Screening crystals that contain ruthenium for a target density of states near the Fermi level

This memo tracks a search over 12 crystals that contain ruthenium. Target density of states near the Fermi level: 0.854 states/eV per atom, within 0.030 states/eV per atom. Runs use PBEsol in Quantum ESPRESSO 7.5, one crystal at a time. Candidates and their known mean atomic mass:

| candidate | mean atomic mass (u) |
|---|---|
| NiPtRu2 (P4mm) | 113.98 |
| ZrRuSb (P31m) | 104.68 |
| TaAlNiRu (P4mm) | 91.92 |
| Ru2N (I4_1/amd) | 72.05 |
| RuRe (CsCl type) | 143.64 |
| Al5Ni2IrRu2 (P4mm) | 64.67 |
| CaRuO3 (cubic perovskite) | 37.83 |
| RhRu9 (P-6m2) | 101.25 |
| RuSbO3 (R3c) | 54.17 |
| Al3NiRu2 (P-3m1) | 56.96 |
| LiLaRu2O6 (Imm2) | 44.40 |
| Cd6PtRuC2 (P4/mmm) | 99.46 |

For crystals that contain ruthenium, earlier results show a trend: those with a higher mean atomic mass mostly have a higher density of states near the Fermi level. The search uses this. Start: LiLaRu2O6, with a density of states near the Fermi level of 0.756 states/eV per atom. The result is below target. We move to a higher mean atomic mass and pick RuSbO3 (54.17 u). Result: 0.461 states/eV per atom. The run on RuSbO3 did not follow the mean atomic mass trend. The result moved away from the target. The search goes on. With the result too low, TaAlNiRu is chosen for its higher mean atomic mass of 91.92 u. It returns 0.838 states/eV per atom. That matches the target of 0.854 states/eV per atom. This is the crystal sought.